Finding the biaxial strain in its plane that gives SbAsTe2Se (single layer) a chosen film height

Which biaxial strain in its plane gives SbAsTe2Se (single layer) a film height of 6.608 Å? A deviation of up to 0.030 Å is accepted. The film height is calculated with MACE-MPA-0 in MACE 0.3.16. The available settings are 0, +1.5, +3 and +6 %. No others can be computed.

We start at +6 % and get 6.227 Å. The value from the first run is too low. That run used an extreme setting, so every remaining setting lies on one side. We try +1.5 % next and get 6.613 Å. This meets the target, 6.608 Å, within the tolerance. The search took two runs. An interpolation between runs puts exactly 6.608 Å at about +1.56 %.